The aim is to find the biaxial strain in the (001) plane at which CuW (P4/mmm) has a density of 15.41 g/cm³, to within 0.02 g/cm³. Calculations use PBEsol in VASP 6.6.1. The available runs cover -3, -2, -1 and 0 % and no other settings.

A first run at 0 % yields 15.11 g/cm³. The value so far is too low. Since stretching a crystal usually lowers its density, the next run moves to -2 %. It gives 15.30 g/cm³.

Drawing a straight line through the last two points gives about -3.2 %. The nearest setting we can use, -3 %, yields 15.42 g/cm³. That meets the target of 15.41 g/cm³ within the tolerance. The search ends after three runs.